The task: find one of 12 crystals that contain indium whose effective hole mass is 0.69 mₑ, within 0.07 mₑ. We calculate candidates one by one with PBE in Quantum ESPRESSO. Here is the band gap of each candidate, as known from earlier calculations.

| candidate | band gap (eV) |
|---|---|
| AlInO3 (R-3) | 2.41 |
| Sc5Ga2InN8 (P1) | 1.45 |
| Al4InP5 (R3m) | 1.18 |
| Al2GaInSiO8 (Cm) | 2.22 |
| BaIn2SbP (P6_3mc) | 0.40 |
| Al4InSb5 (R3m) | 0.63 |
| Al3Ga3In2N8 (Pm) | 1.05 |
| GaInB2N4 (Pm) | 1.85 |
| Ga2InAsP2 (Imm2) | 0.46 |
| Sc3Zn2InO8 (Cm) | 2.26 |
| YSc2Ga2InN6 (C2) | 1.71 |
| Sc5InN6 (R32) | 1.19 |

For crystals that contain indium, earlier results link the two properties: when the band gap is larger, the effective hole mass is mostly larger. We choose candidates with this in mind.

First we calculate AlInO3. We get 1.99 mₑ. Too high. Sc5Ga2InN8 has a smaller band gap, 1.45 eV. Its result is 0.53 mₑ. We draw a straight line through the last two points. It predicts the target near a band gap of 1.56 eV. The closest remaining candidate is YSc2Ga2InN6 (1.71 eV). Its result is 0.44 mₑ. The rule of thumb fails for YSc2Ga2InN6. Its value moves the wrong way. The band gap explains only part of the trend. The search continues. We need a higher value, so we move to a larger band gap. GaInB2N4 has 1.85 eV and gives 0.70 mₑ. This is within the tolerance of the target, and the search stops after four runs.